### Biaxial strain in its plane as a route to a target mean nearest-neighbour distance in WTeSe (single layer)

Task: find the biaxial strain in its plane that gives WTeSe (single layer) a mean nearest-neighbour distance of 2.6111 Å, within 0.0007 Å. The answer comes from PET-OMat-S calculations done in UPET. Only 0, +0.75, +1.5 and +2.25 % are possible as settings for the runs.

The first setting is +0.75 %, and it gives 2.6159 Å. The current result is too high, and stretching a crystal usually moves its atoms apart. The search therefore continues with 0 %, which gives 2.6112 Å. That meets the target within the tolerance, so the search finishes with two runs.